# Searching crystals that contain aluminium for a wanted effective electron mass

I am looking for a crystal among 12 crystals that contain aluminium whose effective electron mass is 0.314 mₑ, within 0.010 mₑ. Each candidate is calculated in turn with r2SCAN in VASP. Earlier calculations already give the minimum direct gap for every candidate. These values are collected in the following table.

```
candidate          minimum direct gap (eV)
Al2TeSe2 (P1)                        2.645
AlIn3Cu4O8 (P2/m)                    0.931
AlIn7N8 (Pm)                         0.362
Al4CO4 (Cmc2_1)                      4.500
AlGaInSb3 (Cm)                       0.668
AlIn2Sb3 (I-4m2)                     0.605
Al2In6AsP7 (P3m1)                    1.449
Al4SbAsP2 (P-42m)                    0.890
ScAlIn2N4 (C2/m)                     2.354
AlIn3Sb2As2 (C2)                     0.490
AlGaCu2Se2S2 (C2)                    1.346
Al4GaSb5 (Imm2)                      1.493
```

Earlier results for crystals that contain aluminium show that those with a larger minimum direct gap mostly have a larger effective electron mass. This guides the choice of the next candidate. Starting with Al2TeSe2, the effective electron mass is 0.401 mₑ. Too high, so I pick Al4GaSb5, whose minimum direct gap is smaller at 1.493 eV. Its result is 0.177 mₑ. A linear estimate from the last two results gives a minimum direct gap of about 2.198 eV. The closest remaining candidate is ScAlIn2N4 (2.354 eV). Its result is 0.206 mₑ. Summary after three runs: the search found no crystal. With 0.314 mₑ as the target, the search rule and the results in hand place the wanted minimum direct gap between 2.354 eV and 2.645 eV, and no remaining candidate has a value there. The closest result was 0.401 mₑ, for Al2TeSe2.